Here I determine the share of Al replaced by In at which AlF3 (ReO3 type) reaches a Young's modulus of 119 GPa, within 5 GPa, by calculation with PET-MAD-S 1.6 in UPET. I can only carry out calculations at 0, 33.3, 66.7 and 100 % and at no other setting.

At 0 % I obtain 192 GPa. Starting from the extreme setting gave a value that is too high, so I move inward to 66.7 %. The result is 119 GPa. Answer: 66.7 %. The value there, 119 GPa, meets the target after two runs.